The biaxial strain in the (001) plane at which the maximum zone-centre phonon frequency without LO shift of ZrW2 (cubic Laves) reaches 262.3 cm⁻¹, within 1.0 cm⁻¹, was determined from PW91 calculations performed with SIESTA. Only the settings -3.6, -2.4, -1.2 and 0 % could be sampled in the calculations.

A first run at 0 % gave 253.0 cm⁻¹. The first run was performed at an end of the range of settings and fell short of the target. The remaining candidates therefore lay on one side only, and the calculation was repeated with −1.2 %, giving 262.4 cm⁻¹. The target of 262.3 cm⁻¹ is thus met within the tolerance, and the search was concluded after two runs. Exactly 262.3 cm⁻¹ would be reached at approximately −1.19 %, as estimated by interpolation between the runs.